Using PET-OMat-S+D3(BJ) in UPET, we work through 13 carbon vacancies in crystals that contain carbon, one at a time, in search of a defect formation energy of 3.16 eV within 0.10 eV.

For each candidate, the maximum shift of a host atom is already known from earlier calculations:

```
candidate  crystal structure                                                                  defect  max. shift of a host atom (Å)
SrC2                  I4/mmm                                             C vacancy, cell of 47 atoms                           0.42
SiSnC2                  P3m1                               C vacancy (site 1 of 6), cell of 35 atoms                           0.14
Si5GeSnC5                 Cm                               C vacancy (site 3 of 3), cell of 35 atoms                           0.44
Si5SnC6                 P3m1                               C vacancy (site 4 of 6), cell of 47 atoms                           0.08
Si4SnC5                  R3m                               C vacancy (site 2 of 5), cell of 39 atoms                           0.11
GeSiC2                 P-4m2                                             C vacancy, cell of 31 atoms                           0.09
Si4PbC5                  I-4                               C vacancy (4-fold site), cell of 29 atoms                           0.05
Ga2CS                     Cm  C vacancy, +3.6% biaxial strain in the (10-10) plane, cell of 31 atoms                           0.40
TiSiC2                  P3m1                     C vacancy (next to 3 Si and 1 Ti), cell of 35 atoms                           0.31
CaC2                  I4/mmm                                             C vacancy, cell of 47 atoms                           0.43
SiC                   P6_3mc                               C vacancy (site 1 of 3), cell of 47 atoms                           0.07
Si7SnC8                   Pm                               C vacancy (site 6 of 8), cell of 31 atoms                           0.08
Si3PbC4                 Pmm2                              C vacancy (next to 2 Si), cell of 31 atoms                           0.23
```

The choice follows a trend from earlier results for carbon vacancies in crystals that contain carbon: where the maximum shift of a host atom is larger, the defect formation energy is mostly lower. We calculate the C vacancy in CaC2 first and obtain 3.00 eV. Since the result is too low, the next candidate has a smaller maximum shift of a host atom. We choose the C vacancy in SrC2 (0.42 Å) and obtain 3.15 eV. This crystal is the one the search looks for, so it ends here.